# A wanted volume per atom for SnTe (rock salt), reached by changing the strain along [110] under uniaxial stress

At which strain along [110] under uniaxial stress does the volume per atom of SnTe (rock salt) come to 32.528 Å³? The tolerance is 0.010 Å³. Runs are done with r2SCAN in VASP. The choice is limited to 0, +0.8, +1.6 and +2.4 %. Runs at other settings are not possible.

First setting 0 %. The value comes out as 32.395 Å³. Current value: too low. Since stretching a crystal usually gives it more volume, the search moves toward +1.6 %. The run at +1.6 % gives 32.532 Å³. This lies within the tolerance. The search ends.